At what pressure does the mean nearest-neighbour distance of BaHfAl2O6 (P4/mmm) come to 1.9902 Å? A result within 0.0020 Å is accepted, and each run is made with PBEsol in the unnamed plane-wave code. It is assumed that runs are possible at 0, 5, 10 and 20 GPa and at no other settings.

At 10 GPa, the calculation yields 1.9647 Å. It is known that pressure usually brings the atoms closer together. With the current value too low, the setting is therefore moved to 5 GPa, and 1.9773 Å is obtained. From a linear estimate based on the last two results, the target should be reached near -0.1 GPa. The run is therefore made at 0 GPa, the closest setting available, and 1.9911 Å is obtained. The result agrees with the target within the tolerance, so the search is stopped after three runs.